We sought the biaxial strain in the (0001) plane at which the band gap of CdPSe3 (R-3) reaches 1.047 eV within 0.020 eV, using rev-vdW-DF2 calculations in Quantum ESPRESSO. Calculations are available only at the following settings: -2, -1, 0, +1 and +2 %.

The first setting, +2 %, gives a value of 0.838 eV.

A value below the target at the limiting setting restricted the search to the settings on the opposite side. Accordingly, +1 % was chosen for the second run, and it gave 0.946 eV.

A straight line through the last two runs reaches the target at about +0.1 %. The nearest available setting, 0 %, gives 1.049 eV.

The tolerance is thus satisfied, and the search terminates after three runs.